# Crystals of three elements: selection by maximum zone-centre phonon frequency without LO shift

The search covers 10 crystals of three elements and seeks a maximum zone-centre phonon frequency without LO shift of 626.97 cm⁻¹, within 20.00 cm⁻¹. Each step is one PBEsol calculation in VASP. Earlier calculations give the mean nearest-neighbour distance of each candidate:

```
candidate	mean nearest-neighbour distance (Å)
ZrSi3O8 (Fmm2)	1.64
Na2AuSn (F-43m)	3.01
Sc3InN4 (R-3m)	2.25
SrAu2Si2 (I4/mmm)	2.64
ScBiO3 (R-3c)	2.13
TaNiSi4 (R-3m)	2.35
CsAu3O2 (P-3m1)	2.31
Li3AuO (Pm-3m)	2.11
ZnPbSe2 (P-4m2)	2.59
KMgBi (P4/nmm)	3.20
```

In earlier results for crystals of three elements, mean nearest-neighbour distances and maximum zone-centre phonon frequencies without LO shift mostly move in opposite directions. A larger mean nearest-neighbour distance thus suggests a lower maximum zone-centre phonon frequency without LO shift.

1. Starting with TaNiSi4, the calculation gives 415.00 cm⁻¹.
2. The value falls short of the target, so the choice moves to a smaller mean nearest-neighbour distance. ScBiO3 (2.13 Å) gives 673.17 cm⁻¹.
3. The value exceeds the target, so the choice moves to a larger mean nearest-neighbour distance. Sc3InN4 (2.25 Å) gives 633.54 cm⁻¹.

That is the crystal we were looking for, found after three runs.